Candidates come from a set of 13 films with (110) faces, and PET-OMat-S calculations in UPET give the surface energy of each in turn until one reaches 2.438 J/m², within 0.080 J/m². The following table lists the mean nearest-neighbour distance for each candidate, taken from earlier calculations.

```
candidate       crystal structure    film  mean nearest-neighbour distance (Å)
FeCo2Ni2(110)              I4/mmm   7.0 Å                                 2.42
Al3NiRhIr(110)               P4mm   6.3 Å                                 2.53
FeCoB(110)                   Fmmm   3.6 Å                                 1.96
Li3As(110)                  Fm-3m  15.2 Å                                 2.58
Al4CuAu(110)                 Cmme   6.6 Å                                 2.54
GaN(110)              zinc blende   4.8 Å                                 1.89
MnZnPd2(110)                 Pmmm   4.5 Å                                 2.64
AlNi(110)               CsCl type  18.2 Å                                 2.48
Al3CuRu(110)                 I4mm   8.8 Å                                 2.55
CuSn4(110)                   Ccce  11.4 Å                                 2.70
Cs3K2Cl5(110)              P4/mmm  11.5 Å                                 3.38
TiRu(110)               CsCl type  10.8 Å                                 2.62
WMoSi3Ge(110)                P4mm   6.8 Å                                 2.57
```

For films with (110) faces, earlier results indicate that the mean nearest-neighbour distance and the surface energy mostly move in opposite directions. The search therefore picks candidates by their mean nearest-neighbour distance.

For the first candidate, CuSn4(110), the calculation yields a surface energy of 0.407 J/m². Since the value is too low, the next choice is FeCoB(110), with a smaller mean nearest-neighbour distance of 1.96 Å. The calculation returns 2.590 J/m². The result lies above the target. We move to a larger mean nearest-neighbour distance and take FeCo2Ni2(110) (2.42 Å), which yields 2.491 J/m². This meets the target of 2.438 J/m², and the search stops after three runs.